The task is to find, among 10 crystals that contain gallium, one with a formation energy of -1.6758 eV/atom within 0.0600 eV/atom. Candidates are calculated one after another using PBE in VASP.

Earlier calculations give the mean nearest-neighbour distance of each candidate, as listed in the table below.

| candidate | mean nearest-neighbour distance (Å) |
|---|---|
| Cs2GaBSe6 (P2_1) | 2.5135 |
| AlGaAu2S4 (I-4) | 2.3514 |
| Al6GaSbAs6 (R3m) | 2.4935 |
| GaInO3 (R-3) | 2.0126 |
| AlGa5As5P (P3m1) | 2.4578 |
| Sc4GaN5 (I4/mmm) | 2.2009 |
| GaMo6As (Pm-3) | 2.5532 |
| VGaCu4Se8 (C2) | 2.3535 |
| GaIn2As3 (Cc) | 2.5562 |
| ZnGa2O4 (R3m) | 1.9736 |

Previous work on crystals that contain gallium shows that a larger mean nearest-neighbour distance mostly comes with a higher formation energy, which gives us a sensible order in which to try the candidates.

The first candidate is Cs2GaBSe6, whose formation energy comes out at -0.6914 eV/atom. To bring the value down, we pick a crystal with a smaller mean nearest-neighbour distance: Sc4GaN5, at 2.2009 Å. This gives -1.4991 eV/atom. Since the value is too high, we try GaInO3, whose mean nearest-neighbour distance is smaller at 2.0126 Å. The result is -1.6650 eV/atom. This crystal meets the requirement, so no further candidates need to be checked.